Finding the strain along [111] under uniaxial stress that gives ZnTe (zinc blende) a chosen minimum direct gap

For ZnTe (zinc blende), which strain along [111] under uniaxial stress gives a minimum direct gap of 1.14 eV, within 0.01 eV? We answer this with calculations in Quantum ESPRESSO 7.5, using PBEsol. Runs are possible at 0, +1, +2 and +3 % and at no other settings.

At 0 %, the starting point, the result is 1.27 eV. With the first setting already at the limit of the range and its result too high, every remaining candidate lies on one side. Next in line is +1 %, with a result of 1.21 eV.

The last two points, joined by a straight line, reach the target at about +2.2 %. The closest available setting, +2 %, gives 1.15 eV. The value lies inside the tolerance, so the search finishes with three runs.